The aim is to find the pressure at which CdAs2O6 (P-31m) has a minimum direct gap of 4.431 eV (tolerance 0.030 eV). Calculations were run with HSE06 in VASP 6.6.1. All structures were relaxed with PBEsol in an earlier step, and were not relaxed again for these calculations. The available settings are limited to 0, 1.5, 3 and 6 GPa.

Starting at 0 GPa, the value obtained is 4.224 eV.

An undershoot at the very first run, which used the outermost setting, leaves a single direction open. Moving one step in that direction, to 3 GPa, gives 4.370 eV.

The change was in the right sense but insufficient, so 6 GPa is tried, with a result of 4.503 eV.

Neither 3 GPa nor 6 GPa gives a result within the tolerance, although 4.431 eV lies between them. Of the two, 3 GPa is nearer, with 4.370 eV. A linear estimate between the two results puts the target at about 4.4 GPa.